Among 13 crystals with the half-Heusler structure, we look for one whose volume per atom comes to 17.888 Å³ within 0.500 Å³, calculating the volume per atom with PBE in the unnamed code for one candidate after another.

The table below lists the mean atomic mass, already known, for each of the candidates.

```
candidate  mean atomic mass (u)
CaMgGe                     45.7
TiNiSn                     75.1
CeTeO                      94.6
NiGeC                      47.8
ZrPtSi                    104.8
ZrPdSn                    105.5
NiPbC                      92.6
NiSnC                      63.1
TaRuSb                    134.6
ScAuSn                    120.2
LiZnP                      34.4
NiSiC                      32.9
LuAuSn                    163.5
```

The candidates are chosen with a rule drawn from earlier results for crystals with the half-Heusler structure, in which those with a higher mean atomic mass have mostly shown a larger volume per atom.

1. We begin with ZrPdSn, for which the calculation gives 21.752 Å³.
2. This is too high, so a crystal with a lower mean atomic mass comes next: TiNiSn, whose mean atomic mass is 75.1 u. It gives 17.556 Å³.

This is the crystal that was sought, and the search ends here.